## Search over biaxial strain in the (001) plane for a target maximum atomic spin moment in ThCr2Si2 (I4/mmm)

This report covers a search for the biaxial strain in the (001) plane that gives ThCr2Si2 (I4/mmm) a maximum atomic spin moment of 2.17 μB within 0.01 μB, based on PBEsol calculations in VASP 6.6.1. Calculations are restricted to the settings 0, +1, +2 and +3 %.

Starting at +2 %, the result is 2.34 μB. Too high. With one point the trend is unknown, so +1 % is tried next, giving 2.28 μB.

A straight line through the last two runs reaches the target at about -0.8 %. The nearest available setting, 0 %, gives 2.18 μB. This meets the target: at 0 % the value is 2.18 μB, after three runs.